The question addressed here is at which strain along [001] under uniaxial stress the mean nearest-neighbour distance of TiRh (P4/mmm) equals 2.6750 Å to within 0.0010 Å. Calculations with PBEsol in VASP 6.6.1 are used to answer it. The available runs are restricted to the settings -3, -1.5, 0, +1.5 and +3 %.

The first run, at 0 %, gives 2.6678 Å.

It is known that stretching a crystal usually moves its atoms apart. With the present value too low, the appropriate next setting is +3 %, and it gives 2.6827 Å.

From the last two runs, a linear estimate puts the target at approximately +1.4 %. The next run is therefore at +1.5 %, the nearest setting available, and gives 2.6751 Å.

The result agrees with the target of 2.6750 Å within the tolerance, so no further run is needed.

The runs described above are listed below in the order in which they were performed.

```
strain (%)  mean nearest-neighbour distance (Å)
0                                        2.6678
3                                        2.6827
1.5                                      2.6751
```